Which of 12 crystals of two elements has a maximum zone-centre phonon frequency without LO shift of 682.7 cm⁻¹, within 20.0 cm⁻¹? The maximum zone-centre phonon frequency without LO shift is calculated with PBE in the unnamed code, one candidate at a time.

Each candidate's volume per atom, known from earlier calculations, is shown in the table.

```json
[
  {"candidate": "AgP2", "structure": "P2_1/c", "volume per atom (Å³)": 19.29},
  {"candidate": "Ru2W", "structure": "P-3m1", "volume per atom (Å³)": 14.90},
  {"candidate": "MnB2", "structure": "P6/mmm", "volume per atom (Å³)": 7.54},
  {"candidate": "MnZn3", "structure": "Cu3Au type", "volume per atom (Å³)": 13.84},
  {"candidate": "CoSi", "structure": "CsCl type", "volume per atom (Å³)": 10.80},
  {"candidate": "In4Au", "structure": "I4/mmm", "volume per atom (Å³)": 25.14},
  {"candidate": "GeSn2", "structure": "I-4m2", "volume per atom (Å³)": 32.26},
  {"candidate": "InP", "structure": "zinc blende", "volume per atom (Å³)": 26.45},
  {"candidate": "WO2", "structure": "P2_1/c", "volume per atom (Å³)": 10.18},
  {"candidate": "Na2O", "structure": "Pn-3m", "volume per atom (Å³)": 21.40},
  {"candidate": "CuO", "structure": "wurtzite", "volume per atom (Å³)": 11.55},
  {"candidate": "NbZn3", "structure": "Cu3Au type", "volume per atom (Å³)": 15.26}
]
```

The choice is guided by earlier results for crystals of two elements: where the volume per atom is larger, the maximum zone-centre phonon frequency without LO shift is mostly lower.

Starting with AgP2 gives 453.6 cm⁻¹. With the value too low, CuO is tried next for its smaller volume per atom of 11.55 Å³. Result: 478.4 cm⁻¹. Below target, so the search moves to a smaller volume per atom: MnB2 at 7.54 Å³ gives 871.5 cm⁻¹. Linear estimate: a volume per atom near 9.47 Å³. The closest remaining candidate is WO2 at 10.18 Å³, which yields 694.7 cm⁻¹. This is the crystal that was looked for. It meets 682.7 cm⁻¹, and the search needed four runs.